# Adjusting the biaxial strain in the (0001) plane to reach a set minimum direct gap in ZrSiC2 (P3m1)

The aim was to find the biaxial strain in the (0001) plane for which ZrSiC2 (P3m1) has a minimum direct gap of 0.269 eV, to a tolerance of 0.040 eV. Calculations were carried out with r2SCAN in VASP 6.6.1. Runs are available at -4.5, -3, -1.5 and 0 % and at no other settings.

The first run was performed at 0 % and gave 1.123 eV. An extreme setting was used for the first run, and its value exceeded the target. The remaining candidates therefore all lay to one side of it. Moving to −1.5 % gave 0.816 eV. The last two results, joined by a straight line, point to about −4.2 %. A calculation at the nearest available setting, −4.5 %, gave 0.288 eV. With this value inside the tolerance, the search was concluded.

For reference, the runs described above are summarised below in chronological order.

\begin{tabular}{lr}
\hline
strain (\%) & minimum direct gap (eV) \\
\hline
0 & 1.123 \\
-1.5 & 0.816 \\
-4.5 & 0.288 \\
\hline
\end{tabular}